### Search among crystals that contain zinc for a given mean nearest-neighbour distance

Among 14 crystals that contain zinc, one with a mean nearest-neighbour distance of 2.324 Å, within 0.030 Å, was sought by calculating candidates in sequence with the unnamed code and PBEsol.

The mean atomic mass of each candidate is already known and is listed below.

| candidate | structure | mean atomic mass (u) |
|---|---|---|
| MgZnCd2Te4 | Pm | 103.1 |
| Zn3HgTe3S | Pmm2 | 101.4 |
| ScZn2Te3F | P-6m2 | 82.5 |
| ZnMoN2 | P-3m1 | 47.3 |
| Zn2AlInO5 | P6_3/mmc | 39.2 |
| CaZn5CdFe5 | P3m1 | 63.2 |
| Mg3ZnCd2Te6 | P31m | 94.1 |
| Zn2SeS | P2 | 60.4 |
| ZnS | R3m | 48.7 |
| Zn2AsF | R3m | 56.2 |
| ZnCd3SeS3 | R3m | 72.2 |
| ZnAu2SnSe4 | I-42m | 111.7 |
| ZnCuAgSnS4 | I-4 | 60.5 |
| Zn2Cd3Sn3O8 | C2 | 59.5 |

Earlier results show a tendency among crystals that contain zinc: a higher mean atomic mass mostly goes with a larger mean nearest-neighbour distance. This served as a guide for the choice. A first calculation for MgZnCd2Te4 gave 2.713 Å. To bring the value down, I chose CaZn5CdFe5, whose mean atomic mass is lower at 63.2 u. Its result was 2.526 Å. This is too high, so I turned to a crystal with a lower mean atomic mass: ZnMoN2, whose mean atomic mass is 47.3 u. It gave 2.086 Å. I estimated the required mean atomic mass at about 55.9 u with a straight line through the last two points. Zn2AsF, at 56.2 u, was the closest match left and gave 2.224 Å. From the last two results, a linear estimate pointed to a mean atomic mass of about 62.6 u. Among the remaining candidates, ZnCuAgSnS4 was closest, with 60.5 u, and its result was 2.333 Å. That places the crystal within the tolerance, and the search among the candidates ended there.